# Finding the thickness of a film with (11-20) faces that gives ZrHfN2 (P-6m2) a chosen density of states near the Fermi level

The target is a density of states near the Fermi level of 0.58 states/eV per atom for ZrHfN2 (P-6m2), within 0.01 states/eV per atom. The setting to vary is the thickness of a film with (11-20) faces. Each run uses PBE in SIESTA 5.4.2. A separate relaxation with LDA gave the crystal structures. The available settings are 4.7, 6.2, 7.8 and 9.4 Å. No others can be used.

We start at 9.4 Å. The result is 0.49 states/eV per atom.
An extreme setting was tried first. The value there is too low. Only one direction is left open. Setting 7.8 Å is run next. It yields 0.53 states/eV per atom.
This moved toward the target but did not reach it. The next setting is 4.7 Å, beyond the last. It yields 0.64 states/eV per atom.
The target lies between the results at 4.7 Å and 7.8 Å. So the next run is at 6.2 Å, between them. It gives 0.57 states/eV per atom.
This is within the tolerance. The search ends.

The next table gives each run from this solution in sequence.

```json
[
  {"thickness (Å)": 9.4, "DOS within 0.2 eV of the Fermi level (states/eV per atom)": 0.49},
  {"thickness (Å)": 7.8, "DOS within 0.2 eV of the Fermi level (states/eV per atom)": 0.53},
  {"thickness (Å)": 4.7, "DOS within 0.2 eV of the Fermi level (states/eV per atom)": 0.64},
  {"thickness (Å)": 6.2, "DOS within 0.2 eV of the Fermi level (states/eV per atom)": 0.57}
]
```